The search determines the uniaxial strain along z at which the shortest interatomic distance of Ta (bcc) reaches 2.872 Å to within 0.002 Å, using PBEsol calculations in the unnamed code. The runs are restricted to -3, -2.5, -2, -1.5, -1, 0, +0.5, +1, +2, +2.5 and +3 %.

The search starts at 0 %, with 2.843 Å.

It is known that stretching a crystal usually moves its atoms apart. As the value obtained so far is too low, +2.5 % is chosen next and yields 2.866 Å.

A linear estimate places the target at about +3.15 %. The run at the nearest setting, +3 %, yields 2.871 Å.

The result matches the target of 2.872 Å within the tolerance, so the search ends after three runs.